Calculations with PET-MAD-S 1.6 in UPET 0.3.1 determine at which share of O replaced by S the lattice parameter c of ZnO (wurtzite) reaches 5.8381 Å within 0.0500 Å. Runs exist for 0, 12.5, 50, 75 and 100 % and for no other setting.

The calculation at 0 % comes first and gives 5.2149 Å. With the first run at an end of the range and its value too low, the remaining candidates all lie on one side. 12.5 % comes next and yields 5.3387 Å. A linear estimate from the last two runs puts the target at about 63 %. The nearest setting available is 75 %, which gives 5.9790 Å. From a straight line through the last two results, the target lies at about 61 %. We run at 50 %, the nearest setting available, and obtain 5.7401 Å. The search ends without a match: 50 % and 75 % are adjacent settings whose results bracket 5.8381 Å, but both lie outside the tolerance. 50 % comes closest, at 5.7401 Å, and a straight line between the two results meets the target near 60 %.